**Matching a wanted band gap among crystals of space group I-4m2**

Among 12 crystals of space group I-4m2, I looked for a band gap of 3.4 eV to within 0.2 eV, calculating one candidate at a time with HSE06 in the unnamed plane-wave code. The geometries were relaxed beforehand, using PBEsol. For every candidate, the mean atomic mass is already known:

```
candidate,mean atomic mass (u)
SrNiWAs2,96.0
LaTa2AgO7,65.5
AlGa2In2N5,46.6
AlGa4As3P2,59.3
Sc2AlGa2N5,32.6
GaGeSbTe4,110.6
YSc2InN4,43.7
InGeSbTe4,117.1
Li2ScInO4,29.7
Ga2GeTe4,103.2
HfTiSiSnO8,41.8
MnCrB2,32.1
```

For crystals of space group I-4m2, earlier results show a clear tendency: a higher mean atomic mass mostly comes with a smaller band gap. I let this guide the choice. The first candidate is YSc2InN4, and its band gap comes out as 1.8 eV. The value is too low, so the next candidate has a lower mean atomic mass: Li2ScInO4, at 29.7 u, giving 4.5 eV. Drawing a straight line through the last two results, I expect the target near a mean atomic mass of 35.4 u. The closest candidate left is Sc2AlGa2N5, at 32.6 u, which gives 3.5 eV. So this is the crystal the search was meant to find.